# Adjusting share of Ir replaced by Rh to reach a target longitudinal speed of sound in Ir (fcc)

For Ir (fcc), the question is which share of Ir replaced by Rh gives a longitudinal speed of sound of 5.69 km/s, with a tolerance of 0.03 km/s. The runs use PET-OMAD-S in UPET. Calculations are available only at 0, 25, 50, 75 and 100 %.

The first run, at 25 %, gives 5.81 km/s. That is too high. To find out which way the value moves, a second run is made at 50 %, and it gives 5.92 km/s. The direction was wrong, so the search turns around to 0 %. It gives 5.68 km/s. Since the value is now within the tolerance, no further runs are needed. The search took three runs in all. Between the runs, a value of exactly 5.69 km/s would lie at roughly 1.9 %.